GaInP2 (R3m): biaxial strain in the (0001) plane needed for a given minimum direct gap

At which biaxial strain in the (0001) plane does GaInP2 (R3m) have a minimum direct gap of 1.553 eV? Tolerance 0.008 eV. Runs use mBJ in VASP. Crystal structures: relaxed with PBE first. The values here were calculated on those. The available settings are -0.75, 0, +0.75 and +1.5 %. Nothing in between can be run.

At 0 % the value is 1.502 eV. Value too low so far. Direction unknown, so tried +1.5 %. Got 1.387 eV.

By a straight line through the last two points, the target lies at about −0.67 %. The run at −0.75 %, the closest setting available, gives 1.550 eV. The result is within the tolerance. The search is finished after three runs.